# Finding the biaxial strain in the (100) plane at which Ni4SiGe3 (Pm) reaches a given volume per atom

The task is to determine at which biaxial strain in the (100) plane the volume per atom of Ni4SiGe3 (Pm) comes to 12.382 Å³ within 0.010 Å³. Each run is an LDA calculation in SIESTA. Only the settings -2.4, -1.6, -0.8 and 0 % are open to calculation, so the search proceeds over this list alone.

Starting at -0.8 %, we find 12.455 Å³.

At this stage the value is too high. It is known that stretching a crystal usually gives it more volume, and so the setting -1.6 % should bring the value closer to the target. The run gives 12.375 Å³.

This falls within the tolerance, and with it the search ends after two runs in all.

An interpolation between the runs places the exact value of 12.382 Å³ at about -1.530 %.